The task was to identify which of 9 films that contain cadmium has an ionisation energy of 5.43 eV within 0.02 eV. The ionisation energy was computed successively for individual candidates with PBEsol+D3 in SIESTA. The structures entering these calculations had been optimized with PBE.

Values of the band gap from earlier calculations are collected for all candidates in the following table.

| candidate | crystal structure | film | band gap (eV) |
|---|---|---|---|
| Zn3CdO4(11-20) | P3m1 | 6.7 Å | 1.236 |
| Zn2CdO3(11-20) | P3m1 | 10.1 Å | 0.854 |
| Mg2ZnCdO4(11-20) | P3m1 | 6.7 Å | 1.627 |
| SrCdGeTe4(100) | P-42m | 12.6 Å | 0.618 |
| Cd3Hg2SeS4(11-20) | R3m | 6.4 Å | 1.511 |
| MgCd2SeS2(11-20) | P3m1 | 6.3 Å | 2.173 |
| ZnCdO2(11-20) | R3m | 5.1 Å | 1.167 |
| MgCd4Se5(11-20) | R3m | 4.4 Å | 2.294 |
| Cd2SiO4(010) | Pbam | 9.7 Å | 0.496 |

Earlier results establish a tendency within films that contain cadmium: those with a larger band gap mostly have a higher ionisation energy. The candidates were chosen with this in mind.

The calculation for Zn3CdO4(11-20), taken first, gives 5.76 eV. To lower the result, we selected a crystal with a smaller band gap: Cd2SiO4(010), at 0.496 eV. Its calculation yields 5.23 eV. Linear estimation from the two most recent results points to a band gap of about 0.775 eV. Among the remaining crystals, Zn2CdO3(11-20), with 0.854 eV, is closest and gave 5.71 eV. A straight line through the two most recent results meets the target at a band gap near 0.645 eV. The nearest remaining candidate, SrCdGeTe4(100) with 0.618 eV, gives 5.41 eV. With the tolerance met, this crystal is identified as the one sought.